We search 12 crystals of space group P-4m2 that contain phosphorus for a bulk modulus of 115.3 GPa, within 3.0 GPa, calculating one candidate after another with PET-OMAD-S in UPET. The table shows the mean nearest-neighbour distance of every candidate, taken from earlier calculations.

\begin{tabular}{lr}
\hline
candidate & mean nearest-neighbour distance (Å) \\
\hline
Na2LiInP2 & 2.7077 \\
GaIn3P4 & 2.4823 \\
Na2InAgP2 & 2.7595 \\
AlIn5P6 & 2.5034 \\
AlIn3P4 & 2.4822 \\
Al4SbP2N & 2.2546 \\
In4AsP3 & 2.5604 \\
Ga2PN & 2.0965 \\
GaBP2 & 2.0992 \\
InB3P4 & 2.0500 \\
Al3InP4 & 2.3932 \\
Ga2SbP & 2.4559 \\
\hline
\end{tabular}

The choice follows a trend seen for crystals of space group P-4m2 that contain phosphorus. Earlier results show that a larger mean nearest-neighbour distance mostly comes with a lower bulk modulus. For Na2InAgP2, the first candidate, the bulk modulus is 42.8 GPa. Too low, which points to a smaller mean nearest-neighbour distance. GaBP2, at 2.0992 Å, gives 114.7 GPa. That matches the target 115.3 GPa within the tolerance, so this is the crystal we wanted.